## Biaxial strain in the (0001) plane as a control on the mean nearest-neighbour distance of ReMo3Se4S4 (P-6m2)

The aim here is to find the biaxial strain in the (0001) plane at which ReMo3Se4S4 (P-6m2) attains a mean nearest-neighbour distance of 2.4482 Å, to within 0.0010 Å. The mean nearest-neighbour distance is computed with PBE+D3(BJ) in GPAW 26.7.0. No settings other than -1, 0, +1 and +2 % were considered in the runs.

The search opens with a run at 0 %, which gives 2.4507 Å. The current value is too high, and the physics offers a clear guide here: stretching a crystal usually moves its atoms apart. Following this, the search turns to −1 %, where the value is 2.4459 Å. The search ends without a suitable setting. The target, 2.4482 Å, falls between the results for −1 % and 0 %, two adjacent settings, and neither lies within the tolerance. The nearer result is that of −1 %, at 2.4459 Å. Interpolating linearly between them suggests the target would be reached near −0.5 %.